Task: among 8 crystals of space group R3m that contain sulfur, find one whose band gap is 0.69 eV, within 0.03 eV. The band gap comes from HSEsol calculations in the unnamed plane-wave code, done one at a time. The structures were relaxed with a different method, PBE+D3(BJ), before these calculations.

The known mean atomic masses of the candidates are listed below.

```
candidate  mean atomic mass (u)
SnTeS                     92.79
WS2                       82.65
MoTeS                     85.20
WTeS                     114.50
InS                       73.44
WSeS                      98.29
Sb2Te2S                  106.16
MoS2                      53.36
```

In crystals of space group R3m that contain sulfur, as earlier results show, the band gap mostly falls as the mean atomic mass rises: a higher mean atomic mass goes with a smaller band gap. This guides the search.

For a start, MoS2 is taken. Its band gap is 1.28 eV.

That is too high, so the next candidate has a higher mean atomic mass: InS, with 73.44 u. It gives 1.36 eV.

The value for InS moved the wrong way. The rule of thumb based on the mean atomic mass is only a guide, and the search continues. Since the value is too high, Sb2Te2S is chosen next for its higher mean atomic mass, 106.16 u. It gives 0.67 eV.

This crystal meets the target, which ends the search after three runs.